Crystals of space group C2/m: selection by mean nearest-neighbour distance

One of 12 crystals of space group C2/m is to be found whose mean nearest-neighbour distance is 1.8364 Å, to within 0.0300 Å. PBEsol calculations in VASP treat one candidate at a time. Known beforehand is the mean atomic mass of every candidate:

```
candidate   mean atomic mass (u)
Sr2ZrRuO6                     46
Zn2Cu5                        64
Ta4WMo3N8                     82
Hf2WMoN4                      87
TiO2                          27
Sc2Ga2SiO8                    30
CoCu                          61
LaInAu2O4                     89
Hf3Nb2N5                      79
Li4HgGeO4                     36
Mo2As3                        83
Al3Rh2Ir                      80
```

Since earlier results for crystals of space group C2/m mostly pair a higher mean atomic mass with a larger mean nearest-neighbour distance, the search is guided by the mean atomic mass.

Al3Rh2Ir is calculated first and gives 2.5694 Å. Too high, so next a crystal with a lower mean atomic mass: TiO2, at 27 u. It gives 1.8521 Å. The search is over: this is the crystal sought. Total: two runs.